**Biaxial strain in the (0001) plane as a means of setting the density of MoN (WC type)**

At which biaxial strain in the (0001) plane does the density of MoN (WC type) come to 9.226 g/cm³, to within 0.020 g/cm³? Calculations with PBEsol in the unnamed code are used to answer this. Calculations are available only at the following settings: 0, +0.8, +1.6 and +2.4 %.

A first calculation at +2.4 % returns 8.922 g/cm³. So far the result is too low. It is known that stretching a crystal usually lowers its density. The search therefore moves to +0.8 %, which yields 9.126 g/cm³. A linear estimate based on the last two results places the target near +0.02 %. The closest setting that can be used is 0 %, and it yields 9.224 g/cm³. This is close enough to the target of 9.226 g/cm³ to satisfy the tolerance. The search therefore ends, having required three runs.